# Share of O replaced by Se as a route to a target lattice parameter c in MgZnO2 (P-6m2)

This search looks for the share of O replaced by Se at which the lattice parameter c of MgZnO2 (P-6m2) equals 5.5900 Å, to within 0.0600 Å. All runs are done with r2SCAN in VASP. Only 0, 16.7, 66.7, 83.3 and 100 % are possible as settings for the runs.

The first setting is 100 %, and it gives 5.7506 Å. An end setting was tried first, and the value it gave lies above the target. The remaining candidates are therefore all on one side. 66.7 % is next and yields 5.1492 Å. A straight line through the last two points crosses the target at about 91 %. Of the available settings, 83.3 % is nearest. It gives 5.6128 Å. That meets the target within the tolerance, so the search finishes with three runs.